Search over strain along [0001] under uniaxial stress for a chosen mean nearest-neighbour distance of TaAl10Cu (R-3)

The mean nearest-neighbour distance of TaAl10Cu (R-3) was to be brought to 2.7019 Å, within 0.0030 Å, by choosing the strain along [0001] under uniaxial stress. Each run used PBEsol in VASP 6.6.1. Runs were possible only at -2, -1, 0, +1 and +2 %.

The search started at 0 %, which gave 2.7184 Å. It is known that stretching a crystal usually moves its atoms apart. Because the current value was too high, -2 % was chosen next. It gave 2.6895 Å.

A straight line through the two latest runs gave about -1.1 % for the target, so the next run was at -1 %, the closest available. It gave 2.7035 Å. This was close enough to 2.7019 Å to end the search. In total it took three runs.